## A screen of films that contain indium for a chosen band gap

We search 10 films that contain indium for one with a band gap of 1.355 eV, within 0.070 eV, computing candidates one by one with PBEsol in VASP. Below, each candidate is listed with its mean nearest-neighbour distance from earlier calculations.

```
candidate        crystal structure                    film  mean nearest-neighbour distance (Å)
GaInO3(100)                   C2/m                  12.7 Å                                 1.91
InAlSb2(11-20)                P3m1                   4.5 Å                                 2.67
Ga3InSbAs3(010)                 Cm                   4.2 Å                                 2.46
MgIn(110)                   P4/mmm                  18.3 Å                                 3.15
InAg2(0001)                      –  8 Å, Ag at the surface                                 2.84
InCuO2(11-20)                 R-3m                   6.6 Å                                 1.89
NaInTe2(101)                I4/mcm                  10.8 Å                                 2.89
AlGaInSb3(010)                Imm2                   8.9 Å                                 2.68
GaIn2As2N(100)                Imm2                   3.8 Å                                 2.13
Ga3In2P5(11-20)                R3m                   4.0 Å                                 2.35
```

For films that contain indium, earlier results mostly pair a larger mean nearest-neighbour distance with a smaller band gap. Candidates are picked with this in mind.

First up is Ga3In2P5(11-20): 1.751 eV. The value lies above the target. Next is AlGaInSb3(010), whose mean nearest-neighbour distance of 2.68 Å is larger, and it gives 0.565 eV. The linear estimate from the last two results is a mean nearest-neighbour distance of about 2.46 Å. Ga3InSbAs3(010), with 2.46 Å, is nearest among those left and gives 1.397 eV. With this result, the crystal that was looked for is found after three runs.